This page records a search for the biaxial strain in the (001) plane that brings the density of ZnAl2O4 (spinel) to 4.33 g/cm³ (tolerance 0.01 g/cm³), using MACE-MPA-0 in MACE. Runs are possible at -3, -1.5, 0, +1.5 and +3 % and at no other settings.

I started at 0 %, which gives 4.45 g/cm³.

The result so far is too high. Since stretching a crystal usually lowers its density, I moved to +3 %, which gives 4.34 g/cm³. That is close enough to 4.33 g/cm³, so I ended the search here.